The goal is a longitudinal speed of sound of 5.0 km/s, with a tolerance of 0.2 km/s. We go through 15 crystals of four elements one at a time and calculate the longitudinal speed of sound with PET-OMat-S in UPET 0.3.1. From earlier calculations, the mean nearest-neighbour distance of every candidate is already known:

\begin{tabular}{lrr}
\hline
candidate & structure & mean nearest-neighbour distance (Å) \\
\hline
NaMnFeO4 & Imma & 1.9961 \\
Al3BP2N2 & Pm & 1.8707 \\
Co3Mo3Si2Ge2 & Pm & 2.3339 \\
Pd5PtSi2Ge & Amm2 & 2.4756 \\
Ta5MoC3N3 & Imm2 & 2.0934 \\
Si3Ge2SnN8 & Pm & 1.7918 \\
Zn4Te2SeS & C2 & 2.4938 \\
Ni2CuAg3Sn2 & Amm2 & 2.7415 \\
ZrHfTiN3 & P3m1 & 2.2112 \\
TiAlWC & P-3m1 & 2.2859 \\
MgAu2SiS4 & Pmn2\_1 & 2.2422 \\
HfTa4W2C7 & R3m & 2.2190 \\
Nb2W2As3P5 & Cm & 2.5003 \\
TaW2Mo2C5 & P-6m2 & 2.2000 \\
ScGeSbSe4 & Cmme & 2.7678 \\
\hline
\end{tabular}

Among crystals of four elements, a larger mean nearest-neighbour distance mostly goes with a lower longitudinal speed of sound, according to earlier results. The search uses this to choose among the candidates. First, we calculate TaW2Mo2C5 and obtain 7.2 km/s. This is too high, so the next candidate has a larger mean nearest-neighbour distance: Nb2W2As3P5, at 2.5003 Å. It gives 5.8 km/s. Joining the last two results by a straight line gives a mean nearest-neighbour distance of roughly 2.6719 Å. We take Ni2CuAg3Sn2 (2.7415 Å), the nearest candidate left, and obtain 3.8 km/s. Based on the completed runs and the rule that guides the search, the wanted crystal should show mean nearest-neighbour distance between 2.5003 Å and 2.7415 Å. None of the untried candidates lies in that window, so the search closes here. The nearest value belongs to Nb2W2As3P5, which gives 5.8 km/s.